Among 9 single layers, one with a work function of 5.9 eV, within 0.1 eV, was sought. The work function was calculated for one candidate at a time with Quantum ESPRESSO 7.5 at the PBE level. The candidates are listed below together with their mean nearest-neighbour distance, taken from earlier calculations.

| candidate | mean nearest-neighbour distance (Å) |
|---|---|
| ReMoS4 | 2.40 |
| ReMoTe4 | 2.72 |
| NbTe2 | 2.82 |
| ReMoSe4 | 2.52 |
| HfNbSe4 | 2.64 |
| Nb3Se2S4 | 2.51 |
| CrRu2O6 | 1.94 |
| TiReS4 | 2.39 |
| RhO2 | 2.01 |

In earlier results for single layers, candidates with a larger mean nearest-neighbour distance mostly showed a smaller work function. The search is directed accordingly.

NbTe2 was calculated first, yielding a work function of 5.0 eV. Since the last result was too low, a candidate with a smaller mean nearest-neighbour distance was taken. For ReMoSe4 (2.52 Å), 4.3 eV was obtained. For ReMoSe4, the deviation from the target increased, in contradiction to the rule of thumb. Factors other than the mean nearest-neighbour distance must contribute, and further candidates were considered. A result below the target was obtained, so RhO2 was selected, having a smaller mean nearest-neighbour distance of 2.01 Å. The calculation gave 7.0 eV. Since the last result was too high, a candidate with a larger mean nearest-neighbour distance was taken. For TiReS4 (2.39 Å), 5.8 eV was obtained. The target of 5.9 eV is thus met within the tolerance, and the search is concluded after four runs.